**Finding the isotropic strain that gives SnO2 (rutile) a target volume per atom**

Which isotropic strain brings the volume per atom of SnO2 (rutile) to 12.44 Å³ within 0.06 Å³? PBEsol runs in the unnamed code decide it. Settings other than 0, +0.6, +1.2, +1.8, +2.4 and +3 % cannot be run.

At 0 % the result is 12.18 Å³.

The value is too low. Since a stretched lattice has more volume per atom, the next setting is +0.6 %, which gives 12.40 Å³.

That meets the target of 12.44 Å³ within tolerance after two runs. Search complete.